The search concerns WSe2 (single layer) and asks which share of Se replaced by S brings its maximum zone-centre vibration frequency to 419 cm⁻¹, within 6 cm⁻¹. The answer is obtained from GFN1-xTB calculations in tblite 0.8.0. Calculations are available only at 0, 33.3, 50, 83.3 and 100 %.

Initially, a run is made at 0 %. It returns 310 cm⁻¹.

A value that is too low at the very edge of the range leaves only one direction open. Accordingly, 50 % is tried next, with a result of 422 cm⁻¹.

The result meets the target of 419 cm⁻¹ within the tolerance, so the search stops after two runs.